## Finding the share of Sn replaced by Si that gives Sn (diamond) a target longitudinal speed of sound

At which share of Sn replaced by Si does the longitudinal speed of sound of Sn (diamond) reach 5.5 km/s, within 0.1 km/s? I answer this with PET-OMAD-S calculations in UPET. The available settings are 0, 12.5, 62.5, 75 and 100 %, and I have no runs between them.

Starting at 0 %, I get 3.4 km/s.

The first run uses the setting at one end of the range and gives a value that is too low. Only settings on one side remain, so 12.5 % comes next. It gives 3.5 km/s.

The direction was right, the step too small. At 75 %, further on, I get 5.7 km/s.

The target lies between the results at 12.5 % and 75 %, so I try 62.5 %, which lies between them. It gives 5.1 km/s.

None of the available settings gives a result within the tolerance. The target of 5.5 km/s sits between the values for 62.5 % and 75 %, which are neighbours. Of the two, 75 % is closer, at 5.7 km/s. Drawing a straight line between them, I estimate the target at about 71 %.